### Selecting a crystal by ionisation energy among single layers

Target: an ionisation energy of 5.02 eV within 0.06 eV. Candidates: 11 single layers. Calculations: r2SCAN+rVV10, the unnamed code, one at a time. For each candidate, the band gap is already available from earlier calculations:

```
candidate  band gap (eV)
Sn3Se3S             0.44
Sc2CCl2             1.16
MoSe2               1.57
BSb                 0.44
BAs                 0.98
BP                  1.08
CrH2O2              1.10
BN                  5.18
NbI2O               1.16
MnPS3               0.86
TiGeO3              2.00
```

Earlier results for single layers show that those with a larger band gap mostly have a higher ionisation energy. This guides the choice among the candidates.

1. For BAs, the first candidate, the ionisation energy is 5.10 eV.
2. Too high. Next candidate, smaller in band gap: MnPS3 (0.86 eV), with 5.72 eV.
3. The result for MnPS3 moved away from the target, against the rule of thumb. So band gap is not all that counts. The search continues. Since the last result is too high, the next candidate has a smaller band gap: Sn3Se3S, at 0.44 eV, giving 5.05 eV.

This meets the target of 5.02 eV, so the search ends with this crystal.